We look for the biaxial strain in the (100) plane at which NiPtSiGe (Pmn2_1) has a mean nearest-neighbour distance of 2.4118 Å, within 0.0006 Å, and run MACE-MPA-0 calculations in MACE to find it. The data set contains runs at 0, +0.75, +1.5 and +2.25 % only.

The first run, at 0 %, gives 2.3997 Å. Because the value is too low and stretching a crystal usually moves its atoms apart, the search chooses +1.5 % next. That run returns 2.4076 Å. A straight line through the two latest runs hits the target at roughly +2.30 %. At +2.25 %, the nearest available setting, the result is 2.4122 Å. The target, 2.4118 Å, is reached within the tolerance, and the search stops.